Objective: a volume per atom of 11.156 Å³ ± 0.020 Å³ for Ti2Ta2NbC5 (C2/m), reached by adjusting the biaxial strain in the (100) plane. Method: PBE, run in GPAW 26.7.0. The search is confined to 0, +0.75, +1.5 and +2.25 %, since runs are possible at these settings only.

The initial calculation is made at +0.75 % and returns 10.964 Å³. Status: the value is too low. It is known that stretching a crystal usually gives it more volume. Setting +2.25 % lies on the side this indicates, and its result is 11.203 Å³. The results at +0.75 % and +2.25 % bracket the target. A run at +1.5 %, between them, yields 11.083 Å³. No available setting meets the target. Settings +1.5 % and +2.25 % are adjacent and bracket 11.156 Å³, yet both miss it by more than the tolerance. Closest result: +2.25 %, with 11.203 Å³. A straight line between the two results crosses the target near +1.96 %.